### A search over crystals of space group Immm for a chosen value of density

Which of 13 crystals of space group Immm has a density of 4.3 g/cm³, to within 0.3 g/cm³? We calculate the density with PBE in VASP 6.6.1, one candidate at a time. We start from the mean atomic mass of the candidates, known in advance and given in the following table.

| candidate | mean atomic mass (u) |
|---|---|
| Hf3C2N | 95.58 |
| NiRu2Si6 | 47.70 |
| Hf3Si4N7 | 53.28 |
| Cs3BrCl2 | 91.59 |
| Li4AgCl5 | 31.29 |
| Nb2CrN3 | 46.64 |
| SiGeSn2O8 | 38.84 |
| HfV3O8 | 38.28 |
| Mg3Ag | 45.20 |
| YAl4N5 | 26.69 |
| Ta2MoSi6 | 69.60 |
| LuAl2N3 | 45.16 |
| Ta2CrC3 | 74.99 |

A useful guide comes from earlier results for crystals of space group Immm. Those with a higher mean atomic mass mostly have a higher density, so we pick candidates with this in mind.

We begin with Ta2CrC3, for which the calculation gives 11.7 g/cm³. The result is above the target. We therefore try YAl4N5, with a lower mean atomic mass of 26.69 u, and obtain 4.5 g/cm³. This is the crystal we were looking for, and the search ends here after two runs.